### Finding the strain along [0001] under uniaxial stress that gives B5As2P3 (R3m) a specified uniaxial stress

The task is to find the strain along [0001] under uniaxial stress at which the uniaxial stress of B5As2P3 (R3m) reaches 10.375 GPa, within 1.000 GPa. This is answered by calculations with PBEsol in VASP 6.6.1. The settings for which runs can be made are limited to -3, -1.5, +1.5 and +3 %. Values between or beyond these cannot be calculated.

At −1.5 %, the first calculation yields −5.832 GPa. It is known that more stretching needs more tensile stress. As the value so far is too low, the next setting lies on the side this indicates, and the run at +1.5 % gives 5.472 GPa. Drawing a straight line through the last two points puts the target near +2.8 %. The next run is therefore made at +3 %, the nearest available setting, and gives 10.557 GPa. This result is acceptable within the tolerance, which ends the search.